### Searching crystals of three elements for a target elastic constant C11

The task is to find which of 12 crystals of three elements has an elastic constant C11 of 310.86 GPa, to within 10.00 GPa. We work through the candidates one by one. The calculations use PBEsol in VASP. Earlier calculations give the mean nearest-neighbour distance for each candidate. They are listed in the table below.

| candidate | structure | mean nearest-neighbour distance (Å) |
|---|---|---|
| CdSnSe2 | R-3m | 2.871 |
| Sr2CaSe3 | P-3m1 | 3.031 |
| Si4SnC5 | I-4 | 1.913 |
| IrSbS | P2_13 | 2.461 |
| Mg2PCl | P-6m2 | 2.581 |
| NbTeF2 | P4/mmm | 2.188 |
| Mg6CdO7 | I4/mmm | 2.086 |
| CuPbO2 | P4/mmm | 2.125 |
| TiAlC2 | R-3m | 2.136 |
| HfNF | half-Heusler | 2.209 |
| KZnP | P6_3/mmc | 2.700 |
| KICl2 | R-3m | 2.755 |

For crystals of three elements, earlier results show that the mean nearest-neighbour distance and the elastic constant C11 mostly move in opposite ways. So a larger mean nearest-neighbour distance points to a lower elastic constant C11. I chose candidates with this in mind.

Our first candidate is CuPbO2, with a calculated elastic constant C11 of 242.17 GPa.

This is too low. So we pick a crystal with a smaller mean nearest-neighbour distance: Si4SnC5, with 1.913 Å. It gives 382.34 GPa.

From the last two results, a straight line suggests a mean nearest-neighbour distance near 2.021 Å. We take Mg6CdO7, whose mean nearest-neighbour distance is 2.086 Å. The result is 305.38 GPa.

The value is close enough to 310.86 GPa. This crystal is the answer.